## Lattice parameter a of La2ScFeO6 (P4/mmm) as a function of pressure

The pressure is sought at which the lattice parameter a of La2ScFeO6 (P4/mmm) comes to 3.939 Å, within 0.003 Å. The lattice parameter a is calculated with PBE in VASP. Given: calculations can be carried out at 0, 3, 6 and 9 GPa and at no intermediate or further setting.

Starting at 0 GPa: 3.987 Å. The value so far is too high. Since pressure usually shortens the lattice parameters, the next setting is 6 GPa, on the side this indicates. It gives 3.939 Å. The result lies within the tolerance around the target 3.939 Å. The search stops after two runs.